The aim is to find, among 14 films with (110) faces, one with an ionisation energy of 4.98 eV to within 0.09 eV. Each candidate is calculated in turn with PBE in GPAW. The table lists the band gap for each candidate, taken from earlier calculations.

| candidate | crystal structure | film | band gap (eV) |
|---|---|---|---|
| BP(110) | zinc blende | 9.5 Å | 0.500 |
| PbTe(110) | rock salt | 11.6 Å | 0.351 |
| Ge(110) | diamond | 4.1 Å, H-capped | 1.727 |
| Ge2N2O(110) | Imm2 | 8.8 Å | 1.699 |
| Na2BrF(110) | P4/mmm | 14.0 Å | 4.377 |
| GeSe2(110) | I-42d | 15.0 Å | 1.406 |
| KBH4(110) | F-43m | 11.9 Å | 5.248 |
| BaCaCl4(110) | – | 10 Å, Ca at the surface | 4.372 |
| GaSb(110) | zinc blende | 13.2 Å | 0.418 |
| GePbSe2(110) | P4/mmm | 14.9 Å | 0.426 |
| SrCa2BiP(110) | P4/mmm | 12.3 Å | 0.210 |
| ZrGeTe4(110) | Cmc2_1 | 3.8 Å | 1.181 |
| Y2Si2O7(110) | C2/m | 16.3 Å | 4.212 |
| SnPb3Te3Se(110) | P4/mmm | 16.1 Å | 0.170 |

Candidates are chosen using a trend seen in earlier results for films with (110) faces. Those with a larger band gap mostly show a higher ionisation energy.

The first result, for GaSb(110), is 4.50 eV.

This is too low, so the next candidate has a larger band gap: ZrGeTe4(110), with 1.181 eV. It gives 5.05 eV.

With this, the crystal that was looked for is found.